We determine the share of In replaced by Ga at which the band gap of Sc2AlInN4 (P2/m) reaches 1.371 eV, within 0.020 eV, using PBEsol calculations in Quantum ESPRESSO. Calculations are available only at 0, 33.3, 66.7 and 100 %.

The first run, at 33.3 %, gives 1.313 eV. With the value too low and only one point available, the direction is unclear. A second run at 100 % gives 1.041 eV. The change went the wrong way. Reversing to 0 % gives 1.362 eV. This value falls within the tolerance, and no further runs are needed.